For ZrO2 (P4_2/nmc), we search for the pressure that brings the minimum optical phonon frequency to 128.89 cm⁻¹. A result within 3.00 cm⁻¹ counts as a match. The method is PBE, and the program is CP2K 2026.2. Only the following settings are possible for the runs: 0, 2.5, 5 and 7.5 GPa.

The first result, at 0 GPa, is 96.41 cm⁻¹. The search started at one end of the range, and the result was too low. That leaves only the settings on one side. I chose 2.5 GPa for the next run. The result was 112.73 cm⁻¹.

From the last two runs, a straight line puts the target near 5.0 GPa. We use 5 GPa, which is nearest. This gives 121.05 cm⁻¹. Fitting a straight line to the last two runs, we expect the target at about 7.4 GPa. We run at 7.5 GPa, as close as we can get. The result is 138.04 cm⁻¹. Between 5 GPa and 7.5 GPa there is no other setting. The target of 128.89 cm⁻¹ lies between their results, but neither is within the tolerance. The closest is 5 GPa, with 121.05 cm⁻¹. A linear estimate gives about 6.2 GPa.